Screening crystals of space group I4/mmm for a target elastic constant C11

Aim: among 9 crystals of space group I4/mmm, find one with an elastic constant C11 of 106.3 GPa, within 4.0 GPa. Candidates are calculated one by one with PBEsol in VASP.

Each candidate's mean nearest-neighbour distance, taken from earlier calculations:

| candidate | mean nearest-neighbour distance (Å) |
|---|---|
| SrRh2Ge2 | 2.606 |
| La2ZnO4 | 2.134 |
| SrCu2Si2 | 2.564 |
| SrAu2Si2 | 2.641 |
| GaIn2N3 | 2.172 |
| YAg2 | 2.977 |
| VAl3 | 2.644 |
| ScCu2 | 2.642 |
| SrAg2Si2 | 2.631 |

Since a larger mean nearest-neighbour distance has mostly meant a lower elastic constant C11 for crystals of space group I4/mmm in earlier results, the next candidate is picked by its mean nearest-neighbour distance.

SrAu2Si2 comes first. Its elastic constant C11 is 163.7 GPa. To come down, the next choice is YAg2, whose mean nearest-neighbour distance of 2.977 Å is larger. It gives 105.5 GPa. The result meets the target of 106.3 GPa, which ends the search with this crystal.